## Locating a target volume per atom among crystals that contain oxygen

The search is for a crystal among 16 crystals that contain oxygen whose volume per atom is 13.55 Å³, within 0.20 Å³. Candidates are calculated one at a time with SevenNet-0 in SevenNet. The candidates and their known mean atomic masses are as follows.

```json
[
  {"candidate": "BaSrZr2O6 (Amm2)", "mean atomic mass (u)": 50.34},
  {"candidate": "YAlO3 (I4/mcm)", "mean atomic mass (u)": 32.78},
  {"candidate": "Lu2AlBiO6 (I4/m)", "mean atomic mass (u)": 68.19},
  {"candidate": "Ti4C3O (R-3m)", "mean atomic mass (u)": 30.44},
  {"candidate": "Sr2TiSnO6 (Fm-3m)", "mean atomic mass (u)": 43.78},
  {"candidate": "CdCuW2O8 (P2)", "mean atomic mass (u)": 55.97},
  {"candidate": "Sr2TaSbO6 (I4/m)", "mean atomic mass (u)": 57.39},
  {"candidate": "Zn3O4 (Fd-3m)", "mean atomic mass (u)": 37.16},
  {"candidate": "Ca3Ta2O8 (R-3m)", "mean atomic mass (u)": 46.93},
  {"candidate": "ScAlO3 (R3m)", "mean atomic mass (u)": 23.99},
  {"candidate": "ZrTi2PbO6 (R32)", "mean atomic mass (u)": 49.02},
  {"candidate": "Mg3Cd2O5 (R-3m)", "mean atomic mass (u)": 37.77},
  {"candidate": "LuScAlInO6 (R3)", "mean atomic mass (u)": 45.77},
  {"candidate": "LaScAg2O4 (P2/c)", "mean atomic mass (u)": 57.95},
  {"candidate": "CaO (rock salt)", "mean atomic mass (u)": 28.04},
  {"candidate": "ZrRuPb2O6 (Pmm2)", "mean atomic mass (u)": 70.27}
]
```

For crystals that contain oxygen, previous results indicate that the volume per atom is mostly larger where the mean atomic mass is higher. The search uses this to select candidates. Ti4C3O is taken first, with a result of 10.14 Å³. The result is too low. The next candidate therefore has a higher mean atomic mass: CdCuW2O8, at 55.97 u, which gives 12.58 Å³. By a linear estimate, a mean atomic mass of about 66.12 u should meet the target. Among the remaining crystals, Lu2AlBiO6 lies nearest with 68.19 u. Its result is 12.88 Å³. Since the value is too low, ZrRuPb2O6 is chosen next for its higher mean atomic mass of 70.27 u. It yields 14.24 Å³. After four runs, the search closes without a crystal of the required kind. The rule applied throughout, together with the values obtained, points to a mean atomic mass between 68.19 u and 70.27 u, yet no remaining candidate lies in that range. Of the computed crystals, Lu2AlBiO6 comes nearest, with 12.88 Å³.